Adjusting biaxial strain in the (001) plane to reach a chosen net spin moment per atom in Fe5B2P (I4/mcm)

Aim: find the biaxial strain in the (001) plane at which the net spin moment per atom of Fe5B2P (I4/mcm) reaches 1.04 μB, within 0.01 μB. Calculations with PBEsol in GPAW 26.7.0 answer this. Only the settings 0, +1.5, +3 and +4.5 % can be computed.

The search starts at +1.5 %. The result is 1.01 μB.

Too low. With one run, the way to go is unclear. The second run, at 0 %, gives 0.96 μB.

The last two runs define a straight line. It meets the target near +2.4 %. The closest setting is +3 %, which gives 1.04 μB.

The target 1.04 μB is met within the tolerance. The search ends here.